We seek the biaxial strain in the (100) plane that brings the density of Al2GaIn3N6 (Cm) to 5.660 g/cm³. The tolerance is 0.010 g/cm³. Calculations use MACE-MPA-0 in MACE 0.3.16. Calculations are available only at -1, 0, +1 and +2 %.

We start at 0 %. This gives 5.732 g/cm³. So far the value is too high. The next setting is +2 %, chosen because stretching a crystal usually lowers its density. It gives 5.596 g/cm³.

A straight line through the last two points meets the target near +1.1 %. We take +1 %, the nearest setting, which gives 5.663 g/cm³. This is within the tolerance of the target, so the search stops.